The task is to find the share of Sr replaced by Ba at which the volume per atom of Sr3CdSiGe4 (Cm) reaches 26.79 Å³, within 0.10 Å³, using PBEsol calculations in CP2K. Runs are possible at 0, 33.3, 66.7 and 100 % only, so the answer has to be one of these settings.

At 100 %, the first run yields 27.73 Å³. A value above the target came from the very first run, which used an extreme setting. Only the settings on the opposite side are left, and 33.3 % is tried next, giving 26.27 Å³. According to a straight line through the two latest runs, the target should be met near 57 %. The nearest setting, 66.7 %, gives 26.86 Å³. This is within the tolerance, and the search ends after three runs.